Finding the biaxial strain in the (0001) plane that gives VN (NiAs type) a target in-plane stress

For VN (NiAs type), the in-plane stress should come to 4.96 GPa, within 0.70 GPa. Calculations with PBEsol in Quantum ESPRESSO 7.5 determine the biaxial strain in the (0001) plane needed. Calculations are available only at the following settings: -1, -0.5, +0.5 and +1 %.

At +1 %, the result is 7.27 GPa.

The value so far is too high. Since more stretching needs more tensile stress, the next run moves to −0.5 %, which gives −3.96 GPa.

From the last two runs, a linear estimate gives about +0.69 %. The closest available setting, +0.5 %, yields 3.71 GPa.

The search ends without a match. Settings +0.5 % and +1 % are neighbours, and their results enclose the target of 4.96 GPa, yet both miss the tolerance. Closest is +0.5 % at 3.71 GPa. Linear interpolation places the target near +0.68 %.

The runs described above are gathered here, with the earliest first.

```
strain (%)  in-plane stress (GPa)
1                            7.27
−0.5                        −3.96
0.5                          3.71
```